Dependence of the transverse speed of sound of Al2O3 (R-3c) on share of Al replaced by In

A target transverse speed of sound of 3.01 km/s for Al2O3 (R-3c), within 0.20 km/s, is approached by varying the share of Al replaced by In, with each run computed using PBEsol in the unnamed code. The accessible settings were limited to 0, 25, 50, 75 and 100 %, and no intermediate values were considered.

A value of 4.05 km/s results from the initial calculation at 50 %.

Being too high, this value is followed by a second run at 75 %, which is needed to determine the direction of change and gives 3.38 km/s.

From a straight line through the two most recent results, the target is expected at about 89 %. At 100 %, the nearest available setting, 2.95 km/s is obtained.

The result falls within the tolerance, and the search was terminated at this point.